## Hf2Ti2WC5 (R3m): adjusting strain along [1-100] under uniaxial stress to reach a given volume per atom

At what strain along [1-100] under uniaxial stress does the volume per atom of Hf2Ti2WC5 (R3m) reach 10.891 Å³, within 0.009 Å³? We answer this with PBEsol calculations in VASP. We can carry out calculations at 0, +0.75, +1.5 and +2.25 %, and at no other settings.

Starting at 0 %, we obtain 10.865 Å³. Stretching a crystal usually gives it more volume, as is well established. With the value too low, the search moves to +1.5 % and obtains 10.959 Å³. From the last two runs, a linear estimate gives roughly +0.41 %. The run at +0.75 %, the closest available, yields 10.912 Å³. Neither 0 % nor +0.75 % gets within the tolerance of the target, although 10.891 Å³ lies between their results and the two settings are neighbours. The nearer is +0.75 %, giving 10.912 Å³. Interpolating linearly gives about +0.41 %.